Picking out one of the crystals with the fluorite structure by its formation energy

Goal: find, among 8 crystals with the fluorite structure, a crystal with a formation energy of 0.5297 eV/atom, within 0.1000 eV/atom. We run AM05 in SIESTA on one candidate at a time.

For each candidate, the volume per atom is already known from earlier calculations, as shown in the table.

```json
[
  {"candidate": "ZrO2", "volume per atom (Å³)": 10.903},
  {"candidate": "NiCu2", "volume per atom (Å³)": 13.005},
  {"candidate": "WSi2", "volume per atom (Å³)": 16.496},
  {"candidate": "NiW2", "volume per atom (Å³)": 15.447},
  {"candidate": "NbAl2", "volume per atom (Å³)": 19.724},
  {"candidate": "TaAl2", "volume per atom (Å³)": 19.745},
  {"candidate": "SiO2", "volume per atom (Å³)": 7.841},
  {"candidate": "HfSi2", "volume per atom (Å³)": 19.602}
]
```

Looking at earlier results for crystals with the fluorite structure, we see that a larger volume per atom usually comes with a higher formation energy. That tells us where to look.

1. Starting with ZrO2, the result is -3.4745 eV/atom.
2. This is too low. A crystal with a larger volume per atom is next. This is TaAl2, with a volume per atom of 19.745 Å³. It gives 0.6810 eV/atom.
3. Fitting a straight line through the last two results, we'd want a volume per atom of roughly 19.423 Å³. HfSi2 comes closest among the rest at 19.602 Å³. It gives 0.1933 eV/atom.
4. Too low. Next is NbAl2, whose volume per atom is larger at 19.724 Å³, and it gives 0.5620 eV/atom.

So the search stops here: this crystal is the one, found after four runs.